**Screening point defects in crystals that contain selenium for a target change in volume per atom**

This search looks for a change in volume per atom of 0.6 %, within 0.1 %, among 13 point defects in crystals that contain selenium. Each candidate is calculated in turn, using MACE-MPA-0 in MACE.

Earlier calculations give the distance to the site's neighbours of every candidate. The values are listed below.

| candidate | crystal structure | defect | mean distance to neighbours (Å) |
|---|---|---|---|
| Sn3Te2Se | P-3m1 | Cl-doped, cell of 24 atoms | 3.14 |
| Sb4Te5Se | Cm | 12.5% Si | 2.99 |
| Zn6Te3SeS2 | P3m1 | 5.56% Ga | 2.73 |
| Sb4Te4SeS | P1 | I-doped, cell of 30 atoms | 3.30 |
| CoSe2 | Pa-3 | 6.25% Cl | 2.54 |
| BeSe | zinc blende | S-doped, cell of 54 atoms | 2.16 |
| Zn2CdSeS2 | P3m1 | Al-doped, cell of 24 atoms | 2.37 |
| In2Ag2Se3S | C2 | O-doped, cell of 32 atoms | 2.27 |
| PtSnSe4 | Imma | In-doped, cell of 24 atoms | 2.80 |
| MgBe4Se4S | Imm2 | Br-doped, cell of 50 atoms | 2.68 |
| In2Ni3Se2 | R-3m | S-doped, cell of 28 atoms | 2.17 |
| GaInCu2Se4 | I-4 | Ni-doped, cell of 32 atoms | 2.39 |
| Pb2SeS | P4/nmm | Cl-doped, cell of 32 atoms | 3.17 |

Earlier results for point defects in crystals that contain selenium show that those with a larger distance to the site's neighbours mostly have a larger change in volume per atom. This guides the choice.

The search begins with Zn6Te3SeS2 with 5.56% Ga, which gives 1.3 %.

The result is above the target. Next is CoSe2 with 6.25% Cl, whose distance to the site's neighbours is smaller, at 2.54 Å. It gives 0.0 %.

A straight line through the last two results points to a distance to the site's neighbours of about 2.63 Å. So Br-doped MgBe4Se4S, with 2.68 Å, is next. This gives 1.1 %.

No crystal was found. The distance to the site's neighbours of the wanted crystal is expected to lie between 2.54 Å and 2.68 Å, given the results and the rule that guided the search. None of the remaining candidates falls there. The nearest value came from Br-doped MgBe4Se4S: 1.1 %. The search used three runs in total.